At which pressure does the mean nearest-neighbour distance of In2GeS4 (I-4m2) reach 2.527 Å, within 0.001 Å? We answer this with r2SCAN calculations in VASP 6.6.1. The accessible settings are restricted to 0, 2, 4 and 8 GPa.

A first calculation at 0 GPa yields 2.551 Å. The current value is too high, and pressure usually brings the atoms closer together. The search therefore moves to 4 GPa, with 2.544 Å.

Continuing beyond the last setting to 8 GPa gives 2.527 Å. With this result within tolerance, the search for 2.527 Å ends.

Runs are summarized below in the sequence in which they were carried out.

| pressure (GPa) | mean nearest-neighbour distance (Å) |
|---|---|
| 0 | 2.551 |
| 4 | 2.544 |
| 8 | 2.527 |